## ZrTi2N3 (I4/mmm): setting the density by adjusting the biaxial strain in the (001) plane

The aim was a density of 6.08 g/cm³ for ZrTi2N3 (I4/mmm), within 0.02 g/cm³, by adjusting the biaxial strain in the (001) plane. All runs were PBEsol calculations in the unnamed plane-wave code. The set-up only allows runs at -2, -1, 0, +1 and +2 %, so I can't check any intermediate values.

I started at 0 %, which gave 6.17 g/cm³. Because stretching a crystal usually lowers its density, a value that is too high tells you which side of the range to search. I therefore went to +1 % and got 6.08 g/cm³. That falls within the tolerance, so no further runs were needed.